### Crystals that contain aluminium: selection by effective electron mass

Among 14 crystals that contain aluminium, one with an effective electron mass of 0.80 mₑ (tolerance 0.03 mₑ) is sought. Candidates are calculated one by one using r2SCAN+D3(BJ) in the unnamed plane-wave code. Structures used here come from an earlier relaxation with r2SCAN. The minimum direct gap of each candidate is known from earlier calculations and is listed below.

<table>
<tr><th>candidate</th><th>minimum direct gap (eV)</th></tr>
<tr><td>AlIn6As7 (Cm)</td><td>0.37</td></tr>
<tr><td>Al2GaInO6 (Cm)</td><td>3.21</td></tr>
<tr><td>YAl2InO6 (Cm)</td><td>3.45</td></tr>
<tr><td>LuYAl2O6 (Imm2)</td><td>5.13</td></tr>
<tr><td>Al3InO6 (R-3)</td><td>4.70</td></tr>
<tr><td>Zn3Al2SnO8 (Cm)</td><td>2.37</td></tr>
<tr><td>NbAl2SbO8 (Cm)</td><td>3.97</td></tr>
<tr><td>LaYAl2O6 (Imm2)</td><td>4.67</td></tr>
<tr><td>AlGa3P2N2 (Cm)</td><td>0.83</td></tr>
<tr><td>Mg3Al2SnO8 (Cm)</td><td>3.71</td></tr>
<tr><td>AlIn3AsP3 (Cm)</td><td>1.39</td></tr>
<tr><td>ScAl2InO6 (Cm)</td><td>4.02</td></tr>
<tr><td>Sc3AlGa2N6 (Cm)</td><td>2.63</td></tr>
<tr><td>Al2Cd3SnO8 (Cm)</td><td>1.52</td></tr>
</table>

The choice of candidates follows a trend seen earlier for crystals that contain aluminium. Where the minimum direct gap is larger, the effective electron mass is mostly larger as well.

1. Starting with NbAl2SbO8, the calculated effective electron mass is 0.63 mₑ.
2. The value falls short of the target. Next is LuYAl2O6, which has a larger minimum direct gap (5.13 eV). Result: 0.80 mₑ.

That matches the target of 0.80 mₑ, so this crystal is the one sought. The search is complete after two runs.